Question: which of 14 crystals that contain lithium has a Young's modulus of 62 GPa, within 2 GPa? The Young's modulus is calculated with PET-OMAD-S in UPET, one candidate at a time. Earlier calculations give the volume per atom of each candidate:

| candidate | structure | volume per atom (Å³) |
|---|---|---|
| LiNi2P2 | I4/mmm | 12.6 |
| Li4BrCl3 | Cmmm | 17.2 |
| Li2AgPb | F-43m | 18.3 |
| Na2LiCuSe2 | P-6m2 | 19.7 |
| Li13Ge5 | P-3m1 | 14.6 |
| K4Li4TeS3 | I4mm | 23.1 |
| LiCd2Pt | Heusler | 16.7 |
| Li2In2Te3S | C2 | 29.5 |
| LiVCu2S4 | P-42m | 20.7 |
| Na7LiS4 | P-43m | 22.1 |
| LiPd | CsCl type | 12.7 |
| LiMgCdPd | F-43m | 16.5 |
| LiAs | P4/mmm | 15.7 |
| Li4Cu3AgS4 | I-42m | 14.7 |

The choice is guided by earlier results for crystals that contain lithium: a larger volume per atom has mostly come with a lower Young's modulus.

Li4BrCl3 comes first. Its Young's modulus is 53 GPa.

To go up, the next choice is Li4Cu3AgS4, whose volume per atom of 14.7 Å³ is smaller. It gives 80 GPa.

Linear estimate: a volume per atom of about 16.4 Å³. Nearest remaining candidate LiMgCdPd (16.5 Å³), result 66 GPa.

The linear estimate from the last two results is a volume per atom of about 17.0 Å³. The closest remaining candidate is LiCd2Pt, at 16.7 Å³: 63 GPa.

That matches the target of 62 GPa, so this is the crystal sought, found after four runs.